Finding a target formation energy among crystals of space group I4_1/amd

Which of the 10 crystals of space group I4_1/amd reaches a formation energy of -2.1884 eV/atom, within 0.0800 eV/atom? The candidates are calculated in turn with PBE+D3(BJ), using VASP.

The table below lists the volume per atom of every candidate, taken from earlier calculations.

```
candidate,volume per atom (Å³)
AuBr,27.987
AuCl,24.717
CuCl,20.196
CaZnO2,11.868
ZrS2,22.805
MgZnO2,9.623
H2O,6.227
ZrSe2,25.289
SiO2,8.676
NaBiS2,22.730
```

In earlier results for crystals of space group I4_1/amd, the volume per atom and the formation energy mostly rise together: a larger volume per atom goes with a higher formation energy. This is used to select the next candidate.

The first candidate is CuCl, and its formation energy comes out as -0.3844 eV/atom. The value is above the target, which points to a smaller volume per atom. Accordingly, SiO2 (volume per atom 8.676 Å³) is calculated and gives -2.6745 eV/atom. The last two results indicate, by a linear estimate, a volume per atom of roughly 11.121 Å³. Among those left, CaZnO2 with 11.868 Å³ is nearest, and its result is -2.2284 eV/atom. This crystal is therefore the one that was sought, and the search ends here.